Which of 13 crystals that contain phosphorus reaches a formation energy of -1.3728 eV/atom? A deviation of up to 0.0100 eV/atom is accepted. The candidates are calculated one after the other, using PBEsol+D3 in SIESTA. The mean nearest-neighbour distance of each candidate is known from earlier calculations. The values are listed below.

```
candidate   structure  mean nearest-neighbour distance (Å)
AgBiPCl           R3m                                2.714
In4SbAsP2       P-4m2                                2.605
Al6PN5             Cm                                1.923
Ga6Sb2AsP3         P1                                2.409
Al3As2P         I-4m2                                2.420
Ga4AsP3         P-43m                                2.372
Ga4InAs4P          Cm                                2.437
In4SbAsP2         R3m                                2.591
AlGa3As2P2       Amm2                                2.392
MgCdGe2P4         I-4                                2.383
In2AsP          P-4m2                                2.572
In3AsP2          C222                                2.563
Ga6Sb2As3P         P1                                2.448
```

The choice of candidates relies on earlier results for crystals that contain phosphorus. There, the formation energy mostly rises with the mean nearest-neighbour distance. Those with a larger mean nearest-neighbour distance mostly have a higher formation energy.

Run 1: Ga6Sb2As3P. Result: -0.2483 eV/atom. Since the value is too high, Al6PN5 follows. Its mean nearest-neighbour distance of 1.923 Å is smaller. The calculation gives -1.3717 eV/atom. Al6PN5 meets the target with -1.3717 eV/atom. The search took two runs.